**Which of the crystals that contain tungsten has the wanted longitudinal speed of sound**

PBEsol calculations in Quantum ESPRESSO are run one candidate at a time to find which of 10 crystals that contain tungsten has a longitudinal speed of sound of 4.53 km/s, within 0.08 km/s. Each candidate's volume per atom, known from earlier calculations, is given in the following table.

| candidate | structure | volume per atom (Å³) |
|---|---|---|
| CaWO3 | cubic perovskite | 12.17 |
| WSi2 | P6_222 | 13.30 |
| WSe3 | ReO3 type | 29.15 |
| HfW2 | cubic Laves | 17.87 |
| Ba2NiWO6 | Fm-3m | 12.91 |
| V2WMo | Heusler | 14.06 |
| TiWC2 | P4/mmm | 10.00 |
| V2W | cubic Laves | 13.79 |
| WS2 | Fd-3m | 16.78 |
| RuWGe2 | Heusler | 14.25 |

Among crystals that contain tungsten, a larger volume per atom has mostly gone with a lower longitudinal speed of sound in earlier results. The search uses this as a guide.

For the first candidate, HfW2, the result is 4.67 km/s. Too high. Next comes WSe3, whose volume per atom is larger at 29.15 Å³, and it gives 4.60 km/s. With the target of 4.53 km/s met within the tolerance, this crystal is the one that was looked for.